A crystal with a minimum direct gap of 0.85 eV, within 0.10 eV, was sought among 13 crystals of four elements. The minimum direct gap was calculated for one candidate after another with HSE06 in the unnamed plane-wave code. The calculations were done on structures that had previously been relaxed with r2SCAN.

The candidates are listed below together with their mean atomic mass, known from before.

```
candidate           mean atomic mass (u)
SrCaSn2O6 (Fm-3m)                  46.11
CuCSN (P6_3mc)                     30.41
ScPb2SbO6 (P4/mmm)                 67.71
Sr2SiGeN4 (I-4)                    41.50
Al4CdAs4Te (R3m)                   64.76
ScPSe2S2 (C2)                      49.67
Cd2SiSnO6 (R3)                     46.76
BeAg2SnSe4 (I-4)                   82.42
Sr2NiTeO6 (C2/m)                   45.75
Zn2Ge2Sb3P (C2)                    84.03
TaNbP2O10 (Pm)                     35.41
K2InBO4 (F-43m)                    33.48
Ba2TiSnO6 (Fm-3m)                  53.72
```

Earlier results for crystals of four elements show that those with a higher mean atomic mass mostly have a smaller minimum direct gap, and this was used to guide the choice of candidates. For Sr2NiTeO6, the first candidate, the minimum direct gap came out as 4.07 eV. The result exceeded the target, and Zn2Ge2Sb3P, whose mean atomic mass was 84.03 u, was chosen for its higher mean atomic mass. It gave 0.81 eV. This agrees with the target of 0.85 eV within the tolerance, and the search was concluded with this crystal. In total, two runs were made.